We seek, among 10 crystals that contain tin, one with an effective electron mass of 0.123 mₑ (tolerance 0.020 mₑ). Candidates are calculated one by one with r2SCAN in VASP 6.6.1.

Earlier calculations give the minimum direct gap of each candidate, listed below.

```
candidate   structure  minimum direct gap (eV)
SrCaHfSnO6       Pmmm                     4.47
Li2SnTe3         Imm2                     0.81
Li2WSnO6           R3                     3.50
GeSn5N8         F-43m                     0.81
BaSrHfSnO6     P4/mmm                     2.93
Si5Sn3          P-43m                     0.81
Si4SnC5          Imm2                     1.33
Hf2SiSnO8        Cmm2                     3.66
CsSnBrCl2      P4/mmm                     0.70
ZrHfSn2O6        P4mm                     2.40
```

We are guided by earlier results for crystals that contain tin: where the minimum direct gap is larger, the effective electron mass is mostly larger as well.

We begin with Li2SnTe3, which gives 0.288 mₑ.

Since the value exceeds the target, we choose a smaller minimum direct gap: CsSnBrCl2 (0.70 eV), which gives 0.130 mₑ.

Result: CsSnBrCl2 gives 0.130 mₑ, which meets the target. Two runs were needed in all.